**Finding a target formation energy within crystals of space group Pmm2**

Which of 11 crystals of space group Pmm2 has a formation energy of −0.6009 eV/atom, within 0.0900 eV/atom? Candidates are calculated one by one with r2SCAN in VASP. Known from earlier calculations, the mean nearest-neighbour distance values of the candidates are as follows.

\begin{tabular}{lr}
\hline
candidate & mean nearest-neighbour distance (Å) \\
\hline
Al5GaSb5As & 2.6034 \\
NbCrSiC & 2.2186 \\
ZrHfGe2O6 & 2.0447 \\
Nb3VCN3 & 2.1285 \\
Al4SbAsP2 & 2.4362 \\
TaWMo2P4 & 2.4636 \\
Zr2TiWSi4 & 2.5811 \\
ZrHfTi2O8 & 1.9795 \\
Hg8Te6SeS & 2.7361 \\
TaWMo2As4 & 2.5599 \\
ZnSnSbP & 2.5082 \\
\hline
\end{tabular}

Earlier results for crystals of space group Pmm2 show that a larger mean nearest-neighbour distance mostly goes with a higher formation energy. This guides the choice.

Starting with Al5GaSb5As gives −0.2970 eV/atom. Above target, so ZnSnSbP is chosen for its smaller mean nearest-neighbour distance of 2.5082 Å. It yields −0.1228 eV/atom. The result for ZnSnSbP moved away from the target, against the rule of thumb. Mean nearest-neighbour distance is not all that counts. To bring the value down, the next candidate has a smaller mean nearest-neighbour distance: Al4SbAsP2 (2.4362 Å). It returns −0.5461 eV/atom. The search ends with Al4SbAsP2, at −0.5461 eV/atom, after three runs.